### Determination of the biaxial strain in the (0001) plane that yields a prescribed minimum direct gap in Sc3GaO6 (R3)

At which biaxial strain in the (0001) plane does the minimum direct gap of Sc3GaO6 (R3) come to 4.691 eV, within 0.020 eV? This is determined below with r2SCAN in VASP. The settings considered here are restricted to -2, -1, 0, +1 and +2 %.

At 0 %, a value of 4.969 eV is obtained. The value is too high. To determine which way the setting should be changed, a further run is performed at +1 %, which gives 4.900 eV.

Since the target was approached but not reached, the setting is moved further, to +2 %, resulting in 4.693 eV. The result is therefore sufficiently close to the target of 4.691 eV, and no further runs were needed.